Using PBEsol in VASP 6.6.1, I searched for the biaxial strain in the (11-20) plane at which ZnS (P6_3mc) has a density of 4.268 g/cm³, within 0.010 g/cm³. Settings other than -2.4, -1.2, 0, +1.2 and +2.4 % could not be run, so only those values are covered.

A first run at 0 % yields 4.206 g/cm³.

Here the physics helps: stretching a crystal usually lowers its density. With the current value too low, the search moves to -1.2 %, giving 4.262 g/cm³.

With that, the target is met within tolerance and no further runs are needed.